Among 15 crystals of space group Imm2 that contain hafnium, one is sought whose bulk modulus equals 97.57 GPa within 7.00 GPa. The candidates are calculated one after the other with PET-OMAD-S in UPET 0.3.1. The volume per atom of each candidate is known from earlier calculations and is listed below.

```
candidate   volume per atom (Å³)
ZrHfTiN3                  10.876
Hf2TiCN2                  11.003
HfTa2Nb2C5                11.197
Zr2Hf2CN3                 11.796
Hf2NbCN2                  11.344
ZrHfV2Re2                 16.433
Hf2TaNbC4                 11.539
Zr3Hf                     22.263
HfTaNbC3                  11.337
Zr3Hf3N8                  13.130
ZrHfNbN3                  11.229
ZrHf3TiN5                 11.081
HfMoAs2                   17.365
ZrHf3                     21.891
HfTaMoC3                  11.057
```

The choice is guided by earlier results for crystals of space group Imm2 that contain hafnium: where the volume per atom is larger, the bulk modulus mostly takes a smaller value.

The first crystal calculated is HfTaMoC3, with a result of 284.98 GPa.

The result lies above the target. The next choice is therefore Zr3Hf, whose volume per atom of 22.263 Å³ is larger. Its result is 91.28 GPa.

This lies within the tolerance, and the crystal is accordingly the one sought.